Problem: for Ti4AlCoN2 (P-6m2), which pressure brings the volume per atom to 12.278 Å³ within 0.020 Å³? Each trial is an r2SCAN calculation in VASP. Only the settings 0, 1.5, 3 and 4.5 GPa can be used for runs.

At 0 GPa, the first run gives 12.314 Å³. The value is too high. We know that pressure lowers the volume per atom, so 3 GPa is the setting to try, and it yields 12.122 Å³.

The results at 0 GPa and 3 GPa bracket the target. The next run is at 1.5 GPa, in between, and gives 12.216 Å³. Neither 0 GPa nor 1.5 GPa is within the tolerance, although 12.278 Å³ lies between their results. Of the two, 0 GPa is closer, with 12.314 Å³. Straight-line interpolation puts the target at about 0.6 GPa.

For reference, all runs of this exercise are tabulated below in the order performed.

| pressure (GPa) | volume per atom (Å³) |
|---|---|
| 0 | 12.314 |
| 3 | 12.122 |
| 1.5 | 12.216 |